FeC5O5 (C2/c): the pressure is sought at which the minimum direct gap equals 3.608 eV within 0.005 eV. Runs use LDA in GPAW 26.7.0. The calculations use structures relaxed earlier with HSE06+D3. The available settings are limited to 0, 0.5, 1 and 1.5 GPa.

The search begins at 1 GPa, with a result of 3.539 eV. Below target, direction not yet known. A second run at 0.5 GPa yields 3.567 eV. A straight line through the last two runs reaches the target at about −0.23 GPa. The nearest available setting, 0 GPa, gives 3.608 eV. This meets the target of 3.608 eV within tolerance, so no further runs are needed.